# A worked example: biaxial strain in the (0001) plane and the minimum direct gap of GaInSe2 (P6_3mc)

Our question: at what biaxial strain in the (0001) plane does the minimum direct gap of GaInSe2 (P6_3mc) reach 0.358 eV, within 0.020 eV? We answer it with rev-vdW-DF2 calculations in VASP. We can only run the calculation at a fixed set of settings. These are -1.5, -1, -0.5 and 0 %.

We begin with a run at 0 %. It returns 0.270 eV. We started at the extreme setting. The value was too low. So we can only move in one direction, and -0.5 % comes next. It gives 0.370 eV.

That meets the target of 0.358 eV. The answer is -0.5 %, with 0.370 eV. It took two runs. If we interpolate between runs, the exact value of 0.358 eV falls at about -0.440 %.